The question is what pressure brings the change in volume per atom of Si (I-43m) to -0.582 %, give or take 0.100 %. It is settled by spline MEAM calculations in LAMMPS. The choice is restricted to 0.5, 1, 1.5 and 2 GPa.

First run at 2 GPa: the result is -2.541 %.

The first run used the setting at one end of the range, and its value was too low. Only settings on one side remain, so 1 GPa is next. It gives -1.268 %.

A straight line through the two latest points meets the target at roughly 0.46 GPa. Next is 0.5 GPa, the nearest available, giving -0.634 %.

That is within the tolerance, so the search ends here.